In this exercise, we look for the strain along [1-100] under uniaxial stress at which Si3N4 (P31c) has a minimum direct gap of 5.257 eV, to within 0.007 eV. The calculations use GFN1-xTB in tblite. The atomic positions and cell shapes were relaxed with PBEsol first. Keep in mind that runs exist for -3, -2, -1 and 0 % only.

The first run, at -3 %, gives 5.330 eV. Our first run sat at the end of the range of settings, and its value came out too high. Only settings on one side remain, so we try -2 % next, which gives 5.306 eV. A linear estimate based on the last two runs points to about 0.0 %. We take the nearest available setting, 0 %, which gives 5.241 eV. We know the target lies between the results at -2 % and 0 %. So we calculate at -1 %, between these two, and obtain 5.276 eV. No setting reaches the target. The neighbouring settings -1 % and 0 % give results on either side of 5.257 eV, but neither is within the tolerance. The closest is 0 %, with 5.241 eV. A straight line between the two results reaches 5.257 eV at about -0.5 %.